Among 17 crystals with the rutile structure, we seek one whose maximum zone-centre phonon frequency without LO shift equals 289.0 cm⁻¹ within 20.0 cm⁻¹. The maximum zone-centre phonon frequency without LO shift is computed with PET-MAD-S 1.6 in UPET 0.3.1, for a single candidate per run. The table below lists the volume per atom of each candidate, known from earlier calculations.

| candidate | volume per atom (Å³) |
|---|---|
| IrSe2 | 20.474 |
| ZrO2 | 12.861 |
| SnO2 | 12.083 |
| WO2 | 10.995 |
| Na2O | 16.316 |
| Mg2B | 17.871 |
| Li2O | 9.349 |
| IrO2 | 10.643 |
| PbO2 | 14.171 |
| RuO2 | 10.400 |
| K2O | 25.485 |
| HfO2 | 12.526 |
| SiO2 | 7.795 |
| IrS2 | 17.614 |
| TiO2 | 10.399 |
| Ag2B | 15.357 |
| Rb2O | 30.049 |

Earlier results for crystals with the rutile structure show that those with a larger volume per atom mostly have a lower maximum zone-centre phonon frequency without LO shift. This guides the choice of the next candidate.

The first candidate is SnO2. Its maximum zone-centre phonon frequency without LO shift comes out as 759.7 cm⁻¹. The result is above the target. We therefore choose a candidate with a larger volume per atom, namely Rb2O (30.049 Å³), and obtain 258.9 cm⁻¹. The result is below the target. We therefore choose a candidate with a smaller volume per atom, namely IrSe2 (20.474 Å³), and obtain 310.0 cm⁻¹. Joining the two latest results by a straight line, we expect the target near a volume per atom of 24.409 Å³. We take K2O, whose volume per atom of 25.485 Å³ is nearest, and obtain 276.8 cm⁻¹. This crystal is therefore the one we were looking for, and the search ends after four runs.